### Which of the crystals of four elements has the wanted density of states near the Fermi level

Which of 8 crystals of four elements comes to a density of states near the Fermi level of 0.70 states/eV per atom, give or take 0.02 states/eV per atom? To find out, AM05+SOC calculations in VASP are run for one candidate at a time. Structural relaxation was done separately, with r2SCAN, prior to the calculations reported here. For each candidate, the table gives the mean atomic mass, which is known in advance.

| candidate | mean atomic mass (u) |
|---|---|
| V3Al2WC2 (P3m1) | 51.83 |
| V3WSi2C2 (P3m1) | 52.11 |
| AlSb3PN3 (P3m1) | 58.16 |
| AlGa3PN3 (P3m1) | 38.64 |
| LuTaZnPt (P4mm) | 154.09 |
| V3Ga2WC2 (P3m1) | 62.52 |
| AlIn3PN3 (P3m1) | 55.55 |
| ScTaZnPt (P4mm) | 121.59 |

For crystals of four elements, earlier calculations indicate that where the mean atomic mass is higher, the density of states near the Fermi level is mostly higher as well. This trend steers the search.

The crystal AlSb3PN3 comes first, and its density of states near the Fermi level turns out to be 0.13 states/eV per atom. That is too low, so a crystal with a higher mean atomic mass is chosen next: LuTaZnPt, whose mean atomic mass is 154.09 u. It gives 0.71 states/eV per atom. This result lies within the tolerance, and the crystal is the one sought.